Selecting among crystals of space group P3m1 by their Fermi velocity

Among 14 crystals of space group P3m1, we look for one with a Fermi velocity of 2.43 ×10⁵ m/s, within 0.10 ×10⁵ m/s, calculating the Fermi velocity with r2SCAN+rVV10 in VASP for one candidate at a time. We used structures that had previously been relaxed with PBEsol. The mean atomic mass is already known for every candidate and is listed below.

```
candidate  mean atomic mass (u)
Ni2BrN                       53
Mn2AsCl                      55
CrMoCN                       43
ZnHgSeO                      90
AlCuAg                       66
GaCuSeS                      61
MgSiBi2                     118
TiMoC                        52
HfRuN2                       77
WMoN2                        77
NiPdPt                      120
VGeSnC                       64
HgSiBi2                     162
MnWAsP                       86
```

Among crystals of space group P3m1, a higher mean atomic mass has mostly gone together with a higher Fermi velocity in earlier results. This trend guides which candidate we try next.

We begin with WMoN2, whose Fermi velocity comes out at 3.85 ×10⁵ m/s. Since the value is too high, the next candidate should have a lower mean atomic mass. We chose TiMoC, with 52 u, and found 2.07 ×10⁵ m/s. From a linear estimate based on the last two results, the target corresponds to a mean atomic mass near 57 u. The closest remaining candidate is Mn2AsCl (55 u), which yields 1.93 ×10⁵ m/s. Contrary to the rule of thumb, Mn2AsCl takes us further from the target. The mean atomic mass evidently does not decide everything, and the search goes on. Being below the target, this calls for a candidate with a higher mean atomic mass. VGeSnC, at 64 u, gives 3.37 ×10⁵ m/s. Following a straight line through the previous two results, the target lies at a mean atomic mass of about 58 u. We therefore take GaCuSeS, whose mean atomic mass of 61 u is closest among the rest, and obtain 2.35 ×10⁵ m/s. This is within the tolerance of the target value, so this crystal is the one we were looking for, found after five runs.